## Searching crystals of space group Pmm2 for a target Young's modulus

Which of 11 crystals of space group Pmm2 has a Young's modulus of 198.8 GPa, within 7.0 GPa? We calculate the Young's modulus for one candidate at a time, with PET-OMat-S in UPET.

We already know the volume per atom of every candidate from earlier calculations. Here they are.

| candidate | volume per atom (Å³) |
|---|---|
| LiScTeS | 22.718 |
| TiAl2GaSb2As2 | 27.176 |
| Mn2CoNi4Pt | 11.903 |
| In4Sb2PN | 27.769 |
| In3Ni2Cu2Sn | 17.319 |
| TiAlRu6 | 14.099 |
| FeNi6Pt | 11.592 |
| Nb4ZnAl6Ag2Si3 | 15.966 |
| FeCuAuPt | 14.493 |
| GaAuAsP | 22.570 |
| Co6PdRu | 11.945 |

Earlier results for crystals of space group Pmm2 show that those with a larger volume per atom mostly have a lower Young's modulus. We use this to guide the choice.

The first candidate is Co6PdRu. Its Young's modulus comes out as 243.2 GPa. Above the target. Next comes Nb4ZnAl6Ag2Si3, with a larger volume per atom of 15.966 Å³. It gives 192.7 GPa. That matches the target of 198.8 GPa, and we stop here after two runs.